Which of 13 crystals that contain silicon has a mean nearest-neighbour distance of 1.9229 Å, within 0.0300 Å? To answer this, the candidates are calculated one at a time with PBEsol in the unnamed plane-wave code. The following table gives the mean atomic mass of every candidate. This property is known in advance.

```json
[
  {"candidate": "TiNbSi3Ge", "structure": "C222", "mean atomic mass (u)": 50},
  {"candidate": "W2Si3Ge", "structure": "Cmmm", "mean atomic mass (u)": 87},
  {"candidate": "WSi2", "structure": "P6/mmm", "mean atomic mass (u)": 80},
  {"candidate": "WSiO4", "structure": "Cmmm", "mean atomic mass (u)": 46},
  {"candidate": "Ni5Pt2IrSi8", "structure": "Pm", "mean atomic mass (u)": 69},
  {"candidate": "Cu4SiGeO8", "structure": "I-4", "mean atomic mass (u)": 34},
  {"candidate": "Si6GeC5", "structure": "P31m", "mean atomic mass (u)": 25},
  {"candidate": "ZrSi2N3", "structure": "P-3m1", "mean atomic mass (u)": 32},
  {"candidate": "Co3IrSi4", "structure": "R3", "mean atomic mass (u)": 60},
  {"candidate": "CoRuSi2", "structure": "P2_1", "mean atomic mass (u)": 54},
  {"candidate": "Fe4SiGe3", "structure": "R3", "mean atomic mass (u)": 59},
  {"candidate": "ZrTiSi2", "structure": "P2_1/m", "mean atomic mass (u)": 49},
  {"candidate": "Zn4SiGe3O12", "structure": "R3", "mean atomic mass (u)": 35}
]
```

The choice is guided by earlier results. For crystals that contain silicon, those with a higher mean atomic mass mostly show a larger mean nearest-neighbour distance.

1. The search starts with CoRuSi2. It gives 2.3222 Å.
2. The result is too high. The next candidate is ZrSi2N3, with a lower mean atomic mass of 32 u. It gives 1.9975 Å.
3. By a linear estimate, the target needs a mean atomic mass of about 27 u. Among the remaining crystals, Si6GeC5 is closest (25 u). It gives 1.9352 Å.

The value is close enough to 1.9229 Å. This crystal is therefore the answer.